We want the lattice parameter a of InN (rock salt) to come to 4.6155 Å, within 0.0090 Å, and ask which share of In replaced by Sc achieves this. The answer comes from PET-MAD-S 1.6 calculations in UPET 0.3.1. We can carry out runs at 0, 25, 50, 75 and 100 % and at no other settings.

The first run, at 0 %, gives 4.6528 Å. Starting at an end of the range gave a value that was too high. That leaves a single direction to search in, and the next choice is 50 %. It yields 4.5765 Å. A straight line through the last two runs reaches the target at about 24 %. The nearest setting available is 25 %, which gives 4.6132 Å. This meets the tolerance, and no further runs are needed.